# The biaxial strain in the (001) plane required for a chosen density in WO3 (P4/nmm)

In this exercise, the biaxial strain in the (001) plane is varied until the density of WO3 (P4/nmm) equals 6.85 g/cm³ within 0.01 g/cm³. The values are calculated with SevenNet-0 using SevenNet 0.13.0. Only the settings -3, -2, -1 and 0 % may be used for runs. Intermediate values are not accessible.

The calculation at 0 %, our starting point, gives 6.66 g/cm³. We know from physics that stretching a crystal usually lowers its density. With the present value too low, the appropriate next setting is -1 %, and the calculation there gives 6.73 g/cm³. A straight line through the last two runs reaches the target at about -2.7 %. The nearest available setting is -3 %, which gives 6.85 g/cm³. The result therefore meets the target within the tolerance. In total, three runs were needed.